Calculations with SevenNet-l3i5 in SevenNet are carried out at several settings of share of As replaced by P in order to determine where the Young's modulus of Ga5InSb3As3 (Cm) reaches 66.60 GPa, within 0.70 GPa. Calculations are available only at the following settings: 0, 33.3, 66.7 and 100 %.

Starting at 0 %, the value obtained is 55.88 GPa.
At the extreme setting used first, the computed value is too low. The remaining settings lie on a single side, and 33.3 % is taken next. It gives 60.26 GPa.
On a linear estimate from the last two runs, the target lies near 82 %. The closest setting available is 66.7 %, and the result there is 66.74 GPa.
The deviation from 66.60 GPa is within the tolerance. The search is therefore complete after three runs.